### A target mean nearest-neighbour distance among crystals that contain cadmium

The target is a mean nearest-neighbour distance of 2.12 Å, with a tolerance of 0.05 Å. There are 13 crystals that contain cadmium to choose from. Each mean nearest-neighbour distance comes from a PET-MAD-S 1.6 calculation in UPET 0.3.1. Below is the mean atomic mass of each candidate, known before the search.

| candidate | structure | mean atomic mass (u) |
|---|---|---|
| CdGeCS | Pmm2 | 57 |
| AlCdSbTe | R3m | 97 |
| CdSO4 | I-4 | 35 |
| Mg2Cd2HgSe5 | P3m1 | 87 |
| CdPb3Te2Se2 | R3m | 143 |
| Mg2CdC3N6 | C2/m | 23 |
| CdSnO3 | Pnma | 56 |
| ZnCd3Se4 | Cm | 90 |
| CdAg | P-6m2 | 110 |
| MgCdHgS3 | P3m1 | 72 |
| Zn2CdS3 | R3 | 57 |
| Al4Cd2Se7S | R3m | 66 |
| Mg3Cd3Te2SeS3 | P31m | 70 |

Among crystals that contain cadmium, a higher mean atomic mass usually goes with a larger mean nearest-neighbour distance. The search uses this to pick the next candidate. The first candidate is Zn2CdS3. Its mean nearest-neighbour distance comes out as 2.37 Å. The value exceeds the target. The search moves to a lower mean atomic mass. CdSO4 has 35 u and gives 1.60 Å. By a straight line through the last two results, the target lies near a mean atomic mass of 50 u. The next candidate is CdSnO3, with 56 u. It gives 2.10 Å. The search is complete after three runs. This crystal meets the target.